Task: among 12 crystals that contain cobalt, find one with a shear modulus of 32.29 GPa, within 3.00 GPa. The shear modulus is calculated one candidate at a time with MACE-MPA-0 in MACE. Below, the volume per atom of each candidate, taken from earlier calculations.

| candidate | structure | volume per atom (Å³) |
|---|---|---|
| CoNiRuGe6 | C2/m | 16.1 |
| Ba2MnCoO6 | P4/mmm | 13.1 |
| TiTaAl4Co6 | Pmm2 | 12.4 |
| Ta2Co3NiRu2 | C2/m | 13.2 |
| Co3Pt2Si10 | C2/m | 14.3 |
| CoCuMo6 | Pm-3 | 14.9 |
| Co3Rh2Ru | P3m1 | 12.7 |
| CoNiPtRu | Pmmm | 13.0 |
| Al4CoNi3Si4 | Cm | 14.0 |
| Ti3Co3Si2Ge | P-6 | 13.2 |
| FeCo2Ni2Pd3 | Pm | 13.0 |
| Al4CoNi | P4/nmm | 15.0 |

The choice rests on earlier results for crystals that contain cobalt. There, the shear modulus is mostly lower where the volume per atom is larger.

A first run on Ba2MnCoO6 returns a shear modulus of 58.41 GPa. To bring the value down, the next candidate has a larger volume per atom: Al4CoNi3Si4 (14.0 Å³). It returns 39.87 GPa. Linear estimate from the last two results: a volume per atom near 14.4 Å³. Of the remaining candidates, Co3Pt2Si10, at 14.3 Å³, comes nearest. Result: 46.61 GPa. The result for Co3Pt2Si10 moved away from the target, against the rule of thumb. Volume per atom is not all that counts. To bring the value down, the next candidate has a larger volume per atom: Al4CoNi (15.0 Å³). It returns 47.05 GPa. Against the tendency, Al4CoNi landed further from the target. Clearly volume per atom alone does not decide. To bring the value down, the next candidate has a larger volume per atom: CoNiRuGe6 (16.1 Å³). It returns 32.46 GPa. Done in five runs: this crystal is the one that was looked for.